In this section, 14 crystals of space group Fm-3m that contain oxygen were searched for one with a band gap of 2.65 eV to within 0.20 eV. The runs were made one after another with LDA in SIESTA 5.4.2. The calculations started from structures that had already been relaxed with r2SCAN.

The table below lists the mean atomic mass of the candidates, which was known before the search began.

| candidate | mean atomic mass (u) |
|---|---|
| Ba2TaAlO6 | 58 |
| Ba2ZrHfO6 | 64 |
| Sr2HfSnO6 | 57 |
| Sr2HfGeO6 | 52 |
| Sr2CrMoO6 | 42 |
| Sr2CdWO6 | 57 |
| Sr2HfPbO6 | 66 |
| Ba2TiSnO6 | 54 |
| K2TaNbO6 | 45 |
| Sr2TiCrO6 | 37 |
| Sr2HfCrO6 | 50 |
| Sr2CrGeO6 | 40 |
| KBaV2O6 | 37 |
| KBaTa2O6 | 63 |

Previous results had indicated that, among crystals of space group Fm-3m that contain oxygen, a higher mean atomic mass usually meant a larger band gap, and candidates were chosen with this in view. The first crystal calculated was Sr2CrMoO6. Its band gap came out at 0.00 eV. As the value was below the target, Ba2TaAlO6 was calculated next, having a higher mean atomic mass, 58 u. It gave 3.46 eV. A straight line through the last two results put the target at a mean atomic mass of about 54 u. Of the candidates left, Ba2TiSnO6 came nearest, at 54 u, and it gave 2.72 eV. It was thus the crystal that had been looked for, with a result matching the target of 2.65 eV.